This search looks for the share of Te replaced by S that brings the film height of Sb2Te3 (single layer) to 6.40 Å within 0.03 Å. All runs use PBE in VASP 6.6.1. Runs are possible at 0, 16.7, 41.7, 75 and 100 % only, so the answer has to be one of these settings.

A first run is made at 0 % and gives 6.49 Å. A value above the target came from the very first run, which used an extreme setting. Only the settings on the opposite side are left, and 41.7 % is tried next, giving 5.80 Å. The target lies between the results at 0 % and 41.7 %, so the next run is at 16.7 %, between them. It gives 6.41 Å. This is within the tolerance, and the search ends after three runs.